### Determination of the pressure at which CaC2 (I4/mmm) attains a target change in volume per atom

Calculations with r2SCAN in GPAW were used to find the pressure that brings the change in volume per atom of CaC2 (I4/mmm) to -19.2 % within 0.6 %. The computed settings are restricted to 5, 10, 15 and 20 GPa.

At 15 GPa, the first calculation yields -15.9 %.
The result lies above the target. A second run at 5 GPa, needed to establish the direction, gives -6.9 %.
A straight line through the last two runs reaches the target at about 18.7 GPa. The nearest available setting is 20 GPa, which gives -19.2 %.
With this result inside the tolerance, the search is complete. It required three runs.